Target elastic constant C12: a search through crystals of four elements

The question was which of 15 crystals of four elements came to an elastic constant C12 of 38.05 GPa, within 5.00 GPa. Candidates were calculated one after the other with PBEsol in VASP 6.6.1.

For each candidate the volume per atom had been calculated before. The table gives these values.

| candidate | structure | volume per atom (Å³) |
|---|---|---|
| Mg3Zn2CdSe6 | P3m1 | 25.21 |
| CaAlSiH | P3m1 | 16.78 |
| SrTi2SnO6 | P4/mmm | 11.86 |
| CsSr2AsCl2 | P-6m2 | 33.21 |
| MgZnSi2O6 | R3 | 8.94 |
| TiAlCuW | F-43m | 14.44 |
| CuAgIrRu | P4mm | 13.92 |
| Sr2TiPbO6 | P4mm | 14.06 |
| Al3GaAg4O8 | R-3m | 11.20 |
| MgZrInIr | F-43m | 17.63 |
| TaRuWMo | F-43m | 15.44 |
| Ba2TiMoO6 | Fm-3m | 12.72 |
| Ba3HfSn2O9 | P-3m1 | 14.19 |
| Ga2In2SbAs3 | R3m | 26.93 |
| Sr2NiCuP2 | P-6m2 | 19.75 |

Guide for the choice: in earlier results for crystals of four elements, those with a larger volume per atom mostly had a lower elastic constant C12.

1. Run 1 was on Ba2TiMoO6. The elastic constant C12 came to 111.09 GPa.
2. Result too high. Moved to a larger volume per atom with Sr2NiCuP2 (19.75 Å³): 61.96 GPa.
3. Linear estimate from the last two results: target at a volume per atom of about 23.17 Å³. Closest remaining candidate was Mg3Zn2CdSe6 (25.21 Å³). Result: 42.94 GPa.

That matched the target of 38.05 GPa within the tolerance, and the search among crystals stopped here.